Which of 8 films with (10-10) faces that contain antimony has an electron affinity of 2.404 eV, within 0.030 eV? The electron affinity is calculated with PBE in VASP, one candidate at a time. Known mean nearest-neighbour distances of the candidates, from earlier calculations:

| candidate | crystal structure | film | mean nearest-neighbour distance (Å) |
|---|---|---|---|
| GaSb(10-10) | wurtzite | 15.2 Å | 2.6663 |
| In2SbAs(10-10) | – | 8 Å, Sb at the surface | 2.7080 |
| LiZnSb(10-10) | P6_3mc | 7.7 Å | 2.6090 |
| InSb(10-10) | wurtzite | 4.0 Å | 2.8507 |
| Al3Ga2InSb6(10-10) | P31m | 6.7 Å | 2.6876 |
| AlSb(10-10) | wurtzite | 15.2 Å | 2.6727 |
| Al3Ga3Sb3As2P(10-10) | P31m | 6.3 Å | 2.4985 |
| Na3Sb(10-10) | P6_3/mmc | 4.6 Å | 2.8692 |

Guide: for films with (10-10) faces that contain antimony, earlier results show a smaller electron affinity mostly where the mean nearest-neighbour distance is larger.

Start with GaSb(10-10): 4.056 eV. Above the target, so a larger mean nearest-neighbour distance is needed: InSb(10-10), at 2.8507 Å, gives 3.755 eV. To come down, the search turns to a larger mean nearest-neighbour distance: Na3Sb(10-10) (mean nearest-neighbour distance 2.8692 Å) yields 2.408 eV. This is the crystal sought. The search took three runs.